The task is to locate the biaxial strain in the (0001) plane for which the volume per atom of ZnPbI4 (P3m1) equals 35.148 Å³, with a tolerance of 0.090 Å³. All runs use CHGNet 0.3.0+D3(BJ) in the chgnet package. Calculations are available only at -2.4, -1.2, 0, +1.2 and +2.4 %, so the question can be answered only for these settings.

For the first run, at 0 %, the value obtained is 35.632 Å³. Given that stretching a crystal usually gives it more volume, and that the present value is too high, the setting −1.2 % follows. Its result is 35.154 Å³. This meets the target: at −1.2 % the value is 35.154 Å³, close enough to 35.148 Å³, after two runs in total.